### Target density of Pd2Pt2Si3Ge (Pm): scan over strain along [001] under uniaxial stress

This search looked for the strain along [001] under uniaxial stress at which Pd2Pt2Si3Ge (Pm) had a density of 10.549 g/cm³, within 0.008 g/cm³. All runs used PBEsol in VASP. The available settings were -3, -1.5, 0, +1.5 and +3 %, and no runs were made at other values.

We started at -1.5 %, which gave 10.527 g/cm³. Because stretching a crystal usually lowers its density, a value that was too low pointed towards -3 %. The run at -3 % gave 10.567 g/cm³. We found no available setting that gave 10.549 g/cm³ within the tolerance. The target fell between the results of the adjacent settings -3 % and -1.5 %, with -3 % the closer at 10.567 g/cm³. A linear estimate put the crossing near -2.3 %.